# Locating the biaxial strain in its plane at which Bi2Se3 (single layer) reaches a target minimum direct gap

The target is a minimum direct gap of 1.090 eV for Bi2Se3 (single layer), with a tolerance of 0.009 eV. We vary the biaxial strain in its plane and calculate each setting with PBE in VASP 6.6.1. The choice is limited to 0, +1, +2 and +3 %. Runs at other settings are not possible.

A first run at 0 % yields 1.271 eV. Because the first run already sat at the end of the range and came out too high, every remaining setting lies on one side of it. We therefore continued with +1 % and obtained 1.215 eV.

Following a straight line through the last two runs leads to roughly +3.2 %. The closest available setting, +3 %, yields 1.089 eV. This is within the tolerance, so the search ends here.